The aim is to find the pressure at which BN (P6_3/mmc) has a volume per atom of 7.870 Å³, to within 0.070 Å³. I use GFN1-xTB in tblite. Available settings: 0, 1.5, 3 and 4.5 GPa. Calculations at other settings are not possible.

I start at 1.5 GPa and obtain 8.460 Å³.

The value so far is too high. Since pressure lowers the volume per atom, I moved to 4.5 GPa, which gives 7.864 Å³.

This meets the target within the tolerance, which ends the search after two runs.

Exactly 7.870 Å³ would lie at roughly 4.47 GPa, interpolating between runs.